**Identification of a crystal of prescribed net spin moment per atom among crystals of four elements**

To find which of 12 crystals of four elements has a net spin moment per atom of 0.99 μB within 0.07 μB, calculations with PBE in FLEUR MaX-R8.1 were carried out candidate by candidate.

Values of the density of states near the Fermi level, obtained in earlier calculations, are available for all candidates and are listed below.

```
candidate    structure  DOS within 0.2 eV of the Fermi level (states/eV per atom)
RbVCuN2          P-4m2                                                       0.36
HfTi2Cr2N5         R3m                                                       0.36
Mn6Hg2CN        P4/mmm                                                       0.67
Ba2NbRuO6        Fm-3m                                                       0.35
AlCoRuSn          P4mm                                                       0.34
Mn2HgIr4Ge        R-3m                                                       0.60
Mn2GaAg4Pb        R-3m                                                       0.36
MnFeNiPt          P4mm                                                       1.21
MnCoNi2B4           Pm                                                       0.42
Sr2ZrRuO6       P4/mmm                                                       0.24
Mn2Fe2Ni3Pd       Pmmm                                                       1.07
Ba2RuSnO6       P4/mmm                                                       0.31
```

The selection was guided by earlier results for crystals of four elements, in which a higher density of states near the Fermi level is mostly accompanied by a larger net spin moment per atom. For MnFeNiPt, the first candidate, the calculation gave 1.94 μB. A crystal with a lower density of states near the Fermi level was needed after this high value, and Mn6Hg2CN, at 0.67 states/eV per atom, was calculated, giving 1.86 μB. The target having been exceeded, Ba2RuSnO6 was chosen for its lower density of states near the Fermi level of 0.31 states/eV per atom. Its calculation gave 0.22 μB. Drawing a straight line through the last two results gives a density of states near the Fermi level of about 0.48 states/eV per atom. Calculation of MnCoNi2B4, the nearest remaining candidate at 0.42 states/eV per atom, yielded 0.09 μB. Contrary to expectation, the result for MnCoNi2B4 lies further from the target, so the density of states near the Fermi level alone is not decisive. Further candidates were then calculated. As the value fell short of the target, Mn2HgIr4Ge, whose density of states near the Fermi level is higher at 0.60 states/eV per atom, was calculated next and gave 1.02 μB. Since the result corresponds to the target of 0.99 μB, this crystal was taken as the one sought.